The question is what biaxial strain in the (0001) plane brings the mean nearest-neighbour distance of GaInSeS (P3m1) to 2.485 Å, give or take 0.002 Å. It is settled by PBE+D3(BJ) calculations in Quantum ESPRESSO 7.5. No setting other than -2.4, -1.2, 0, +1.2 and +2.4 % can be run.

Starting at 0 %, the value comes out at 2.505 Å. -1.2 % is tried next because the value so far is too high and stretching a crystal usually moves its atoms apart. The result is 2.496 Å. A straight line through the two latest points meets the target at roughly -2.7 %. Next is -2.4 %, the nearest available, giving 2.486 Å. That is within the tolerance, so the search ends here.